We sought, among 13 crystals of space group C2, a crystal with a band gap of 2.3 eV, within 0.1 eV. The band gap was calculated for one candidate at a time with PBE+D3 in CP2K.

Each candidate's mean nearest-neighbour distance is already known from earlier calculations, and the values are tabulated as follows.

```
candidate,mean nearest-neighbour distance (Å)
GeSnO4,1.86
Zn6TeSe3S2,2.40
Te2Se,2.75
As4S3O3,1.99
Zn6Te2Se3S,2.44
SiGeAs2Cl2,2.18
P4S3O3,1.82
Ag2P2Te5S,2.52
Bi4S3O3,2.41
Cd3SeS2,2.56
SiS2,2.14
Mg2Cd2Te3Se,2.70
Sb4S3O3,2.22
```

Previous results for crystals of space group C2 show a general tendency for the band gap to be smaller when the mean nearest-neighbour distance is larger, and candidates were chosen with this in mind.

For Te2Se, taken first, the result is 0.2 eV. The result is under the target, so we moved to As4S3O3, a crystal with a smaller mean nearest-neighbour distance (1.99 Å). Its value is 2.1 eV. Joining the last two points by a straight line suggests a mean nearest-neighbour distance of roughly 1.91 Å. We therefore calculated GeSnO4 (1.86 Å), the closest of those left, obtaining 2.3 eV. This crystal is therefore the one sought, and the search ends here.